## Crystals that contain arsenic: looking for a chosen formation energy

Among 12 crystals that contain arsenic I want to find one with a formation energy of -0.277 eV/atom, within 0.020 eV/atom. The formation energy is computed with PBEsol in CP2K for one candidate after another. Here is the volume per atom of each candidate, as found in earlier calculations.

```
candidate	structure	volume per atom (Å³)
Al3GaSb2As2	Fmm2	26.562
Ga4InAs5	I-4	24.284
Al2In2SbAsP2	Pm	26.063
NbWAsP3	Cm	15.729
BiSbAsPO10	P1	14.034
AlGaAsN	P1	16.591
W2As3	C2/m	17.340
Al3GaSb2AsP	Pm	25.662
BaFe2As2	I4/mmm	19.410
CoPdBiAs	Pmm2	18.253
SrAs2C	R-3m	33.451
In4SbAs2P	Pm	29.684
```

Among crystals that contain arsenic, a larger volume per atom has mostly gone with a higher formation energy in earlier results, so I let that steer the search.

My first choice is W2As3, with a result of -0.056 eV/atom.

Since the value lies above the target, I choose a crystal with a smaller volume per atom. This is BiSbAsPO10 (14.034 Å³), which gives -1.203 eV/atom.

A straight line through the last two results puts the target at a volume per atom of about 16.703 Å³. Of the crystals left, AlGaAsN comes nearest, at 16.591 Å³, and it gives -0.291 eV/atom.

That is within the tolerance, so this is the crystal I was looking for.